To identify which of 8 crystals with the Heusler structure that contain nickel reaches a maximum zone-centre phonon frequency without LO shift of 250.7 cm⁻¹ within 3.0 cm⁻¹, the maximum zone-centre phonon frequency without LO shift is calculated candidate by candidate with PET-OMat-S as implemented in UPET.

Each candidate's mean atomic mass, already known, is given in the table below.

| candidate | mean atomic mass (u) |
|---|---|
| MnGaNi2 | 60.5 |
| GaNi2Ru | 72.0 |
| Ni2AgSn | 86.0 |
| Ni2AgSi | 63.3 |
| NiPt2Ru | 137.5 |
| Al2NiAg | 55.1 |
| Ni2CuAg | 72.2 |
| VNi2Sb | 72.5 |

The choice of candidates was guided by earlier results for crystals with the Heusler structure that contain nickel, according to which those with a higher mean atomic mass mostly show a lower maximum zone-centre phonon frequency without LO shift.

Calculation of Ni2CuAg as the first candidate yields 232.7 cm⁻¹. The value is too low, and MnGaNi2, having a lower mean atomic mass of 60.5 u, is therefore examined. It gives 249.1 cm⁻¹. The target of 250.7 cm⁻¹ is reached within the tolerance, and the search was completed after two runs with this crystal.